Here we ask which of 10 crystals of space group P6_3/mmc comes within 0.040 Å of a mean nearest-neighbour distance of 2.970 Å. Calculations with PBE in VASP 6.6.1 are run for one candidate after another.

The table below lists the mean atomic mass of each candidate, which is already known.

| candidate | mean atomic mass (u) |
|---|---|
| La2Ir2I | 157.8 |
| BaHfS3 | 82.4 |
| Sc3Cd | 61.8 |
| AuCl | 116.2 |
| PdPt2 | 165.5 |
| PrCdAu | 150.1 |
| Ti3AlB2 | 32.0 |
| SrReH9 | 25.7 |
| Hf2Ti2AlN3 | 65.2 |
| GdInPb | 159.8 |

When choosing among crystals of space group P6_3/mmc, it helps that a higher mean atomic mass has mostly gone with a larger mean nearest-neighbour distance in earlier results for such crystals. We let this guide the search.

First up is BaHfS3. Its mean nearest-neighbour distance is 2.727 Å. The value lies below the target, so we turn to PrCdAu, whose mean atomic mass of 150.1 u is higher. It comes out at 3.009 Å. So this crystal is the one we were searching for, and we can stop here.